At which strain along [0001] under uniaxial stress does the volume per atom of ZnBeS2 (R3m) reach 16.82 Å³, within 0.01 Å³? Calculations with PBEsol in VASP answer the question. Calculations are available only at 0, +0.5, +1 and +1.5 %.

The first run, at +1 %, gives 16.77 Å³.

So far the value is too low. It is known that stretching a crystal usually gives it more volume, and this points to +1.5 % as the next setting. The calculation there gives 16.82 Å³.

This meets the target of 16.82 Å³ within the tolerance, which ends the search.